Among 13 lead-doped crystals, we calculate the change in volume per atom of one candidate at a time with PBEsol in VASP 6.6.1, looking for one within 0.100 % of 4.051 %.

From previous calculations, the candidates have these values of distance to the site's neighbours:

```
candidate,crystal structure,defect,mean distance to neighbours (Å)
MgSc2Ga2,P4/mbm,"Pb-doped, cell of 30 atoms",2.9668
Al8CuPt3,Cmmm,"Pb-doped, cell of 24 atoms",2.6664
In3Bi3S8,R-3m,"Pb-doped, cell of 28 atoms",2.9283
Sr2Al2GaGe,Pmm2,"Pb-doped, cell of 24 atoms",2.6627
AlBSb2,R3m,"Pb-doped, cell of 28 atoms",2.8204
Sr5CdO6,Pmmm,"Pb-doped, cell of 24 atoms",2.5935
CdS,zinc blende,"Pb-doped, cell of 32 atoms",2.7832
Ti3Sb,Pm-3n,"Pb-doped, cell of 32 atoms",2.9301
GaIn2AsP2,P3m1,"Pb-doped, cell of 36 atoms",2.6768
La2BiO2,I4/mmm,"Pb-doped, cell of 25 atoms",3.8947
AlGaPN,P3m1,"Pb-doped, cell of 32 atoms",2.4155
Ga2In2AsP3,R3m,"Pb-doped, cell of 32 atoms",2.6311
YScAlN3,P3m1,"Pb-doped, cell of 24 atoms",2.2853
```

Past results for lead-doped crystals point the way, since a larger distance to the site's neighbours in these crystals has mostly come with a smaller change in volume per atom.

The search begins with Pb-doped AlBSb2, giving 1.850 %.

That falls short of the target, which points to a smaller distance to the site's neighbours. The choice is Pb-doped YScAlN3, with a distance to the site's neighbours of 2.2853 Å, and it comes out at 4.104 %.

This crystal fits the target of 4.051 %, and the search ends here.